## Selecting among crystals of two elements by volume per atom

The question is which of 9 crystals of two elements has a volume per atom of 18.6 Å³, within 0.4 Å³. The volume per atom is calculated with PBE in VASP 6.6.1, one candidate at a time. The mean atomic mass of each candidate is already known and listed below.

| candidate | mean atomic mass (u) |
|---|---|
| LaBe (CsCl type) | 74.0 |
| GaIr4 (Im-3m) | 167.7 |
| SbBr (CsCl type) | 100.8 |
| Zr3Ti (Cu3Au type) | 80.4 |
| W4Ge (Im-3m) | 161.6 |
| YbH3 (Imm2) | 44.0 |
| Al3Ag4 (P6/mmm) | 73.2 |
| FeS2 (Pnnm) | 40.0 |
| BP (Ibam) | 20.9 |

Within crystals of two elements, those with a higher mean atomic mass have mostly shown a larger volume per atom in earlier results, and the selection follows this rule.

1. Calculation starts with YbH3, whose volume per atom comes out at 8.2 Å³.
2. This is too low, so a crystal with a higher mean atomic mass is next: W4Ge, with 161.6 u. It gives 18.9 Å³.

This is the crystal that matches 18.6 Å³, found after two runs.